Problem: at which strain along a shortest lattice vector under uniaxial stress does the minimum direct gap of WMoS4 (single layer) reach 1.880 eV, within 0.006 eV? We answer this with revPBE calculations in PySCF 2.15.1. Before these calculations, all structures were relaxed with a different method, PBEsol. Calculations are available only at the following settings: -2, -1, 0, +1 and +2 %.

The first run, at 0 %, gives 1.849 eV. One run cannot show whether to increase or decrease the setting, and the value is too low. At −2 % we obtain 1.892 eV. Fitting a straight line to the last two results puts the target at roughly −1.4 %. Running at −1 %, the nearest setting, gives 1.877 eV. Here the result meets the target within the tolerance, and the search is complete after three runs.